## Finding the strain along [010] under uniaxial stress that gives Ga3AlN4 (Amm2) a set volume per atom

We sought the strain along [010] under uniaxial stress at which the volume per atom of Ga3AlN4 (Amm2) reached 11.25 Å³ to within 0.01 Å³, using r2SCAN calculations in VASP 6.6.1. The available runs covered -1, 0, +1 and +2 % and no other settings.

At 0 %, the first result was 11.19 Å³. The value was too low. Since stretching a crystal usually gives it more volume, the next run used +2 %, which gave 11.30 Å³. A linear estimate from the last two runs put the target near +1.1 %, so we ran at +1 %, the closest setting available. It gave 11.25 Å³. This met the target of 11.25 Å³ within the tolerance after three runs in total.

The runs described above are summarised below in chronological order.

```
strain (%)  volume per atom (Å³)
0                          11.19
2                          11.30
1                          11.25
```